Searching among crystals of space group Cm for a prescribed effective electron mass

Among 11 crystals of space group Cm, a crystal with an effective electron mass of 1.374 mₑ within 0.050 mₑ is sought. The candidates are calculated one after another with PBE in SIESTA.

The following table lists the candidates together with their minimum direct gap, taken from earlier calculations.

| candidate | minimum direct gap (eV) |
|---|---|
| Al3GaSb3As | 0.33 |
| Cd3HgS4 | 0.79 |
| Mg2ZnCdO4 | 1.41 |
| ScB3N4 | 1.06 |
| Al4Sb3As | 0.78 |
| NbVO5 | 1.94 |
| K2BrClO6 | 3.56 |
| ZrWN2O2 | 1.38 |
| AlGa7As8 | 0.38 |
| Cd2Pb8Te5S5 | 1.01 |
| Pt2Sn2SeS7 | 1.11 |

Earlier results for crystals of space group Cm show that those with a larger minimum direct gap mostly have a larger effective electron mass. This trend was used to guide the choice of candidates.

The search is begun with Al3GaSb3As, giving 0.046 mₑ.

The result lies below the target. Accordingly, NbVO5, whose minimum direct gap of 1.94 eV is larger, is calculated next and gives 1.408 mₑ.

This crystal is therefore the one that was sought, and the search was concluded after two runs.